### Biaxial strain in the (10-10) plane needed for a chosen minimum direct gap in BaZnCO3F2 (P6_3/m)

We look for the biaxial strain in the (10-10) plane at which BaZnCO3F2 (P6_3/m) has a minimum direct gap of 5.44 eV, within 0.01 eV. The runs use vdW-DF2 in SIESTA 5.4.2. Geometries were taken from an earlier relaxation with PBEsol. The search is limited to -3, -1.5, 0, +1.5 and +3 %. Runs at other settings are not possible.

We start at -1.5 %. The result is 5.50 eV. Above target. With only one run the direction is unclear, so we test +1.5 %, which gives 5.36 eV. A straight line through the last two runs reaches the target near -0.2 %. The closest available setting is 0 %, which gives 5.44 eV. That matches 5.44 eV within the tolerance, and the search is done.